Problem: find one of 13 lead-doped crystals that contain oxygen with a substitution energy of 8.01 eV, allowing 0.30 eV. Calculations use HSE06 in the unnamed code, one candidate at a time.

For each candidate, the change in volume per atom from earlier calculations is:

\begin{tabular}{lrrr}
\hline
candidate & crystal structure & defect & change in volume (\%) \\
\hline
GeO2 & P4\_2/mnm & Pb-doped, cell of 24 atoms & 5.930 \\
SiO2 & rutile & Pb-doped, cell of 48 atoms & 4.438 \\
LiNb3O8 & Cmcm & Pb-doped, cell of 48 atoms & 0.008 \\
Sc6TeO12 & R-3 & Pb-doped, cell of 38 atoms & 2.458 \\
Sc6In2O & Fm-3m & Pb-doped, cell of 36 atoms & 0.173 \\
Ca2SnO4 & Pbam & Pb-doped, cell of 28 atoms & 1.388 \\
In2Si2O7 & C2/m & Pb-doped, cell of 33 atoms & 1.864 \\
CaAl2O4 & P2\_1/m & Pb-doped, cell of 28 atoms & 7.130 \\
Sr6TaO8 & Fm-3m & Pb-doped, cell of 30 atoms & 0.147 \\
Ba2SnO4 & I4/mmm & Pb-doped, cell of 35 atoms & 1.485 \\
TaNO & C2/m & Pb-doped, cell of 48 atoms & 1.681 \\
MgO2 & Pa-3 & Pb-doped, cell of 48 atoms & 4.158 \\
SrTiO3 & I4/mcm & Pb-doped, cell of 40 atoms & 2.760 \\
\hline
\end{tabular}

In earlier results for lead-doped crystals that contain oxygen, crystals with a larger change in volume per atom mostly have a higher substitution energy. This rule, which applies to lead-doped crystals that contain oxygen, directs the search.

A first calculation, for Pb-doped SrTiO3, yields a substitution energy of 8.69 eV. This result is too high. A crystal with a smaller change in volume per atom is tried next. That is Pb-doped In2Si2O7, with a change in volume per atom of 1.864 %. It gives 2.71 eV. Drawing a straight line through the last two points gives a target change in volume per atom of about 2.658 %. The candidate closest to this is Pb-doped Sc6TeO12, with 2.458 %. It yields 8.67 eV. Result: no crystal found. The target was 8.01 eV, and by the guiding rule the change in volume per atom of a suitable crystal should lie between 1.864 % and 2.458 %. None of the candidates not yet tried has change in volume per atom in this interval. The nearest value obtained was 8.67 eV, for Pb-doped Sc6TeO12.